Searching crystals of space group Pm for a target estimated Vickers hardness

Among 11 crystals of space group Pm, one with an estimated Vickers hardness of 12.4 GPa (tolerance 0.2 GPa) is wanted. Candidates are calculated singly with PBEsol in VASP. The table lists the formation energy of each candidate, taken from earlier calculations.

| candidate | formation energy (eV/atom) |
|---|---|
| Al4PN3 | -1.055 |
| Al6As5P | -0.454 |
| Al4Ga2Sb3As2P | -0.215 |
| Al4Ga2Sb3As3 | -0.211 |
| Al2GaBP2N2 | -0.583 |
| Al4AsP3 | -0.536 |
| Ga4AsP3 | -0.367 |
| In4AsP3 | -0.190 |
| Al4Sb2AsP | -0.273 |
| Al3BAs2P2 | -0.288 |
| GaInAsP | -0.250 |

Among crystals of space group Pm, a higher formation energy has mostly gone with a lower estimated Vickers hardness in earlier results. The search uses this to pick candidates.

First, Al3BAs2P2 is calculated, giving an estimated Vickers hardness of 7.8 GPa. Too low. The next candidate, Al2GaBP2N2, has a lower formation energy of -0.583 eV/atom and gives 11.0 GPa. The value falls short. Al4PN3, with a lower formation energy of -1.055 eV/atom, is tried next and gives 12.3 GPa. This crystal meets the target of 12.4 GPa within tolerance, so the search stops.